**Searching among point defects in crystals that contain niobium for a prescribed defect formation energy**

Among 15 point defects in crystals that contain niobium, a crystal with a defect formation energy of 2.2 eV within 0.2 eV is sought. The candidates are calculated one after another with PET-OMAD-S in UPET 0.3.1. The following table lists the candidates together with their maximum shift of a host atom, taken from earlier calculations.

```
candidate   crystal structure                                               defect  max. shift of a host atom (Å)
TaNbCN                   P3m1                         Nb vacancy, cell of 35 atoms                          0.183
Nb2W3                  I4/mmm            W vacancy (next to 8 W), cell of 24 atoms                          0.034
Nb4GaSe8                F-43m           Se vacancy (4-fold site), cell of 25 atoms                          0.629
TaNb2C3                I4/mmm  C vacancy (next to 2 Nb and 4 Ta), cell of 29 atoms                          0.093
TiNbC2                   R-3m                          C vacancy, cell of 27 atoms                          0.102
TaNb3N4                  Imm2  N vacancy (next to 5 Nb and 1 Ta), cell of 31 atoms                          0.034
TiNbAl12W2             I4/mmm                   Nb-on-W antisite, cell of 32 atoms                          0.016
Nb2CrWN2                 P4mm           Nb vacancy (site 2 of 2), cell of 23 atoms                          0.078
Ti3NbSi2C2               Pmm2           Ti vacancy (site 1 of 3), cell of 31 atoms                          0.228
Nb6InSn                  Pm-3                  In-on-Sn antisite, cell of 32 atoms                          0.009
NbW2                   I4/mmm                   W-on-Nb antisite, cell of 27 atoms                          0.019
NbAl10W                  P312           Al vacancy (site 3 of 5), cell of 35 atoms                          0.051
TaNbN2                  P-3m1                         Ta vacancy, cell of 35 atoms                          0.150
TaNb2CN2                 P3m1    Ta-on-Nb antisite (next to 6 N), cell of 24 atoms                          0.016
NbSi2                  I4/mmm                         Nb vacancy, cell of 26 atoms                          0.069
```

For point defects in crystals that contain niobium, it is known from earlier results that the defect formation energy is mostly higher where the maximum shift of a host atom is larger. This relation served as a guide in the search.

1. For the Nb vacancy in TaNbCN, the first crystal calculated, the defect formation energy comes out as 4.8 eV.
2. The result lies above the target. Accordingly, the Nb-on-W antisite in TiNbAl12W2, whose maximum shift of a host atom of 0.016 Å is smaller, is calculated next and gives -1.1 eV.
3. A straight line through the last two results places the target at a maximum shift of a host atom of about 0.109 Å. Of the remaining candidates, the C vacancy in TiNbC2 comes nearest (0.102 Å) and gives 0.6 eV.
4. Linear estimation based on the previous two results points to a maximum shift of a host atom of about 0.183 Å. Accordingly, the Ta vacancy in TaNbN2, with 0.150 Å, is calculated next, giving 2.2 eV.

This crystal is therefore the one that was sought, and the search was concluded after four runs.